This search looks for the biaxial strain in the (0001) plane that brings the strain normal to the plane of ZnCd5Te6 (P31m) to 0.661 %, to within 0.200 %, using PBEsol in ABINIT. Runs are available at -2, -1, +1 and +2 % and at no other settings.

The search begins at −2 %, where the result is 1.575 %. So far the result is too high. Physics offers a guide here: a crystal that is stretched in a plane usually gets thinner across it. Following that hint, the next run uses −1 % and yields 0.779 %. The result sits close enough to the target to count as a hit, and the search finishes after two runs.